Searching chlorine-doped crystals for a target substitution energy

We search among 16 chlorine-doped crystals for one with a substitution energy of -1.16 eV within 0.20 eV, computing one candidate at a time with r2SCAN in the unnamed code. We take the distance to the site's neighbours of each candidate from earlier calculations and collect it in the table below.

| candidate | crystal structure | defect | mean distance to neighbours (Å) |
|---|---|---|---|
| LiF | rock salt | Cl-doped, cell of 54 atoms | 2.218 |
| Mg2GaCuSe4 | I-42m | Cl-doped, cell of 40 atoms | 2.696 |
| GeSnSb2Te5 | Cm | Cl-doped, cell of 36 atoms | 3.154 |
| PdS | P4_2/m | Cl-doped, cell of 32 atoms | 2.443 |
| PbO2 | Pa-3 | Cl-doped, cell of 24 atoms | 2.608 |
| CaCu2O3 | Pmmn | Cl-doped, cell of 48 atoms | 2.125 |
| MgZnO2 | R-3m | Cl-doped, cell of 28 atoms | 2.418 |
| Hf5Te4 | I4/m | Cl-doped, cell of 27 atoms | 2.806 |
| Ti4TeSe3S4 | – | Cl-doped, sheet, cell of 36 atoms | 2.584 |
| GeSnSeS3 | P1 | Cl-doped, cell of 36 atoms | 2.640 |
| In2Ag2Se3S | C2 | Cl-doped, cell of 32 atoms | 2.869 |
| TiS | WC type | Cl-doped, cell of 54 atoms | 2.524 |
| MgCr2O4 | I4_1/amd | Cl-doped, cell of 28 atoms | 2.367 |
| TaNbO5 | Pm | Cl-doped, cell of 28 atoms | 2.432 |
| Ag4TeSe5 | I4/m | Cl-doped, cell of 30 atoms | 2.865 |
| CdAs2 | I4_122 | Cl-doped, cell of 24 atoms | 3.054 |

Among chlorine-doped crystals, a larger distance to the site's neighbours has mostly gone together with a lower substitution energy in earlier results, and the search makes use of this.

The search opens with Cl-doped Mg2GaCuSe4. Its substitution energy is 0.43 eV. Since the result is too high, we go to a larger distance to the site's neighbours: Cl-doped In2Ag2Se3S, at 2.869 Å, gives 0.54 eV. The result for Cl-doped In2Ag2Se3S moves away from the target, against the rule of thumb. The distance to the site's neighbours is not all that counts. We continue the search. Since the result is too high, we go to a larger distance to the site's neighbours: Cl-doped GeSnSb2Te5, at 3.154 Å, gives -1.04 eV. This crystal is the one the search looks for, and the search ends after three runs.